### Selecting one of the crystals that contain barium by its longitudinal speed of sound

Which of 15 crystals that contain barium has a longitudinal speed of sound of 3.707 km/s, within 0.100 km/s? We calculate the longitudinal speed of sound with MACE-MPA-0 in MACE, one candidate at a time. For every candidate, we already know the mean atomic mass:

| candidate | structure | mean atomic mass (u) |
|---|---|---|
| BaZn3Pb2O6 | C2 | 70 |
| Ba2GaOsO6 | Fm-3m | 63 |
| Ba2Hf2S5O | I4/mmm | 81 |
| BaNbAsO6 | P312 | 45 |
| Ba3HfSn2O9 | Cmmm | 65 |
| BaCaNb2O6 | Fm-3m | 46 |
| Ba2SrRuO6 | R-3 | 56 |
| BaSr2Nb3O9 | P-3m1 | 49 |
| BaNb2O6 | P-31m | 47 |
| BaSrBi4O12 | P2/m | 70 |
| BaTaPO2 | P4/mmm | 76 |
| Ba2LuNbO6 | Fm-3m | 64 |
| Ba6GeSnO2 | Fm-3m | 105 |
| BaCaNb2O6 | P4mm | 46 |
| Ba2SrZr2SnO9 | Cmmm | 54 |

Earlier results for crystals that contain barium show that a higher mean atomic mass mostly goes with a lower longitudinal speed of sound. This guides the choice.

We calculate BaSrBi4O12 first. It gives 3.858 km/s. Too high. We move to a higher mean atomic mass and pick Ba2Hf2S5O, whose mean atomic mass is 81 u. This gives 4.741 km/s. For Ba2Hf2S5O, the value moved the wrong way. The mean atomic mass alone does not decide the result. We continue. Since the result is too high, we choose a crystal with a higher mean atomic mass. This is Ba6GeSnO2, at 105 u. Its result is 3.676 km/s. So Ba6GeSnO2 is the answer. Its value of 3.676 km/s meets the target of 3.707 km/s.